Locating the pressure at which YSc6InN8 (C2/m) attains a required lattice parameter b

Using Quantum ESPRESSO 7.5 with PBE, we determined which pressure brings the lattice parameter b of YSc6InN8 (C2/m) to 4.5807 Å, allowing a deviation of 0.0040 Å. Runs are available at 0, 3, 6, 9 and 12 GPa and at no other settings.

We began at 0 GPa, which yields 4.6052 Å.

The value obtained so far is too high. Since pressure usually shortens the lattice parameters, the next run was made at 3 GPa, which gives 4.5807 Å. With the target of 4.5807 Å now matched within the tolerance, the search ends after two runs.